The aim is to find the biaxial strain in the (001) plane at which AlGa2As3 (Imm2) has an in-plane stress of -0.774 GPa, to within 0.100 GPa. I use PET-OMAD-S in UPET. The settings I can compute are limited to -1.5, -0.75, +0.75 and +1.5 %.

My first run is at +0.75 %. It gives 0.720 GPa. My current result is too high, and more stretching needs more tensile stress. I therefore chose -1.5 % and obtained -1.528 GPa. The linear estimate from the last two runs is about -0.75 %. I run the closest setting, -0.75 %, and get -0.744 GPa. That is within the tolerance, so the search ends here.

For reference, I give the full list of runs in the order in which they were carried out.

```
strain (%)  in-plane stress (GPa)
0.75                        0.720
-1.5                       -1.528
-0.75                      -0.744
```